For CoSi (P2_13), the pressure is varied until the volume per atom comes to 10.486 Å³ within 0.009 Å³, with each run calculated by PBEsol in VASP. For now, the runs are limited to the settings 0, 1.5, 3 and 4.5 GPa.

Starting at 0 GPa, the calculation gives 10.548 Å³. The value so far is too high. Because pressure lowers the volume per atom, the next run uses 3 GPa, which gives 10.423 Å³. Using a straight line through the two latest results gives about 1.5 GPa, and the run at 1.5 GPa, the nearest setting, gives 10.485 Å³. That is close enough to 10.486 Å³, and the search stops after three runs.